The aim is to find, among 15 crystals that contain silver, one with a formation energy of -1.293 eV/atom, within 0.060 eV/atom. Candidates are calculated one by one with PBE+U in VASP 6.6.1. Each candidate's mean atomic mass is known in advance and listed below.

```
candidate,mean atomic mass (u)
NiAg3B3O7 (P-1),37.6
CoAgAuO2 (C2/c),79.2
Cr2Cu3Ag8O10 (Cm),57.3
VAg2GeO5 (P4/nmm),46.6
CrAg2SnO5 (P1),51.8
NiAgGe2O6 (C2/c),40.8
Na8Fe2Ag6O9 (P-3),43.5
FeCu3Ag4F12 (P-1),45.3
Li2CoAg4O4 (P4_2/nmc),51.7
Mn2AgBiO6 (Cmmm),52.3
BaV2Ag2O7 (I4/mmm),47.2
V3Ag2PtO8 (Cmc2_1),49.4
MnNiAg2F7 (Imma),42.0
CaMnAgF6 (C2/c),35.2
NbMn3AgO6 (R-3c),42.0
```

Among crystals that contain silver, earlier results link a higher mean atomic mass to a higher formation energy in most cases. The search uses this.

First calculated is NiAg3B3O7: -1.779 eV/atom. Since the result lies below the target, VAg2GeO5 comes next, with a higher mean atomic mass of 46.6 u. Its value is -1.597 eV/atom. A linear estimate gives a mean atomic mass of about 61.6 u for the target. Among those left, Cr2Cu3Ag8O10 with 57.3 u is closest, and its value is -0.706 eV/atom. Drawing a straight line through the two latest points gives a mean atomic mass near 50.3 u, so V3Ag2PtO8 (49.4 u) is next. It gives -1.587 eV/atom. Linear estimate: a mean atomic mass of about 52.0 u. Nearest remaining candidate: CrAg2SnO5, at 51.8 u, giving -1.289 eV/atom. This crystal is the one sought, and the search ends.